Adjusting share of Se replaced by Te to reach a target mean nearest-neighbour distance in PbSe (rock salt)

The question is at which share of Se replaced by Te the mean nearest-neighbour distance of PbSe (rock salt) reaches 3.1469 Å, within 0.0060 Å. Calculations with CHGNet 0.3.0 in the chgnet package are used to answer it. The accessible settings are limited to 0, 25, 50, 75 and 100 %, and the answer is therefore confined to these values.

At 50 %, the result was 3.1652 Å.

The value exceeds the target, and one run alone does not indicate the direction. A second run at 25 % gave 3.1503 Å. The target is thus met within the tolerance, and the search concludes.